# Finding the biaxial strain in its plane that gives HfBiCl (single layer) a chosen maximum zone-centre phonon frequency without LO shift

What biaxial strain in its plane gives HfBiCl (single layer) a maximum zone-centre phonon frequency without LO shift of 270.6 cm⁻¹, within 0.6 cm⁻¹? PBE calculations in VASP 6.6.1 provide the answer. The choice is limited to 0, +1, +2 and +3 %, since runs are possible only there.

The first run, at 0 %, gives 277.7 cm⁻¹. At the first setting, which lies at one end of those available, the value is too high. It follows that the next candidate is +1 %. This run gives 274.3 cm⁻¹.

By a straight line through the last two points the target lies at about +2.1 %. The run at +2 %, nearest to it, gives 270.6 cm⁻¹. That lies close enough to the target of 270.6 cm⁻¹, and the search stops here.